**Searching crystals that contain niobium for a given density**

A crystal is sought among 15 crystals that contain niobium whose density lies within 0.20 g/cm³ of 4.70 g/cm³. The candidates are calculated in turn with LDA, run in Quantum ESPRESSO. For all candidates the mean atomic mass is known in advance:

\begin{tabular}{lrr}
\hline
candidate & structure & mean atomic mass (u) \\
\hline
KNbSe3 & R3m & 73.78 \\
KNbO3 & Amm2 & 36.00 \\
SrNbSeO2 & P4/mmm & 58.30 \\
HfNbCN & R3m & 74.35 \\
NbPtSi & half-Heusler & 105.36 \\
Ba2NbGaO6 & P4/mmm & 53.33 \\
NbSiC2 & P-4m2 & 36.25 \\
NbNiRuSi2 & I-4m2 & 61.77 \\
Nb4CS3 & P3m1 & 59.98 \\
HfNb2CN2 & I4/mmm & 67.39 \\
NbSi & Cmcm & 60.50 \\
K2TaNbO6 & Fm-3m & 44.80 \\
NbAl & P-3m1 & 59.94 \\
TiNbCu4 & F-43m & 65.83 \\
CsNbO3 & cubic perovskite & 54.76 \\
\hline
\end{tabular}

Earlier results for crystals that contain niobium show that those with a higher mean atomic mass mostly have a higher density. This guides the choice of candidates. For Nb4CS3, chosen first, the result is 7.09 g/cm³. This is too high, so a crystal with a lower mean atomic mass is taken next: NbSiC2, with 36.25 u. It gives 5.02 g/cm³. A candidate with a lower mean atomic mass should bring the value down. The next one is KNbO3, whose mean atomic mass is 36.00 u, and it gives 4.81 g/cm³. Since this value is within the tolerance of the target, the crystal is the one sought, found after three runs.